The aim is to find which of 15 films that contain sulfur has an electron affinity of 3.781 eV, within 0.080 eV. The electron affinity is calculated for one candidate at a time, with HSE06@PBE in GPAW. The structures were not relaxed at the level used here. They were relaxed beforehand with PBEsol.

For each candidate, the band gap is available from earlier calculations. The table that follows gives these values.

<table>
<tr><th>candidate</th><th>crystal structure</th><th>film</th><th>band gap (eV)</th></tr>
<tr><td>ZnPbS2(010)</td><td>Cm</td><td>3.7 Å</td><td>3.51</td></tr>
<tr><td>Mg2SeS(11-20)</td><td>R-3m</td><td>3.8 Å</td><td>2.83</td></tr>
<tr><td>GeSnTeS(11-20)</td><td>R3m</td><td>8.2 Å</td><td>1.10</td></tr>
<tr><td>CaSO4(110)</td><td>F-43m</td><td>12.0 Å</td><td>6.55</td></tr>
<tr><td>ZnSiS3(010)</td><td>Cc</td><td>22.2 Å</td><td>2.75</td></tr>
<tr><td>SrS(110)</td><td>–</td><td>8 Å, Sr at the surface</td><td>3.21</td></tr>
<tr><td>KBiS2(11-20)</td><td>R-3m</td><td>10.2 Å</td><td>1.84</td></tr>
<tr><td>BaS2(010)</td><td>C2/c</td><td>4.7 Å</td><td>3.07</td></tr>
<tr><td>HgS(110)</td><td>–</td><td>12 Å, S at the surface</td><td>1.15</td></tr>
<tr><td>CdPbS2(11-20)</td><td>R-3m</td><td>8.0 Å</td><td>2.02</td></tr>
<tr><td>LiGaS2(010)</td><td>Pna2_1</td><td>7.9 Å</td><td>4.03</td></tr>
<tr><td>ZrS2(001)</td><td>P2_1/c</td><td>15.6 Å</td><td>1.93</td></tr>
<tr><td>Al3GaS6(010)</td><td>Cm</td><td>3.6 Å</td><td>2.71</td></tr>
<tr><td>HfSO(001)</td><td>P2_13</td><td>5.6 Å</td><td>3.76</td></tr>
<tr><td>CdZnS2(11-20)</td><td>R3m</td><td>7.9 Å</td><td>3.04</td></tr>
</table>

Earlier results for films that contain sulfur point to a relation between band gap and electron affinity. A larger band gap mostly comes with a smaller electron affinity. The search is guided by this relation. The first candidate is KBiS2(11-20). Its electron affinity comes out as 2.951 eV. A result that is too low calls for a smaller band gap. The candidate GeSnTeS(11-20) has 1.10 eV. It yields 3.775 eV. This crystal is therefore the one that was sought.